The task is to pick, from 13 crystals that contain selenium, one with a band gap of 3.4 eV, allowing 0.1 eV either way. The band gap of each candidate is calculated with PBE0 in VASP, one at a time. Keep in mind that a different method, PBEsol, was used to relax the crystal structures before these calculations were done.

To guide the search, we can use the mean atomic mass of each candidate, which is already known and given in the table.

| candidate | mean atomic mass (u) |
|---|---|
| MgSe (rock salt) | 51.64 |
| Cu2ZnSnSe4 (I-42m) | 78.38 |
| Zn5Te3Se2 (I-4m2) | 86.76 |
| Cs2ScAsSe (P-6m2) | 92.93 |
| TiSnSe4 (I-4) | 80.41 |
| Zn2Cd2SeS3 (P3m1) | 66.34 |
| Sn2SeS3 (C2) | 68.76 |
| Ge2TeSe (R-3m) | 87.96 |
| Cd4TeSe2S (P3m1) | 95.91 |
| CdPbSeS (R3m) | 107.66 |
| HgPbSe2 (P3m1) | 141.43 |
| Cd6Te3Se2S (P3m1) | 103.94 |
| MgSc4ZnSe8 (F-43m) | 64.38 |

To choose among the candidates, we relied on a trend seen in earlier results for crystals that contain selenium: a higher mean atomic mass mostly goes with a smaller band gap.

The calculation for Cu2ZnSnSe4, the first candidate, gives 1.3 eV. This is too low, so we next take a crystal with a lower mean atomic mass: MgSc4ZnSe8, whose mean atomic mass is 64.38 u. It gives 2.2 eV. The result is below the target. Following the rule of thumb, we turn to a lower mean atomic mass and try MgSe (51.64 u), which gives 3.4 eV. So this is the crystal that was sought, and the search ends at this point.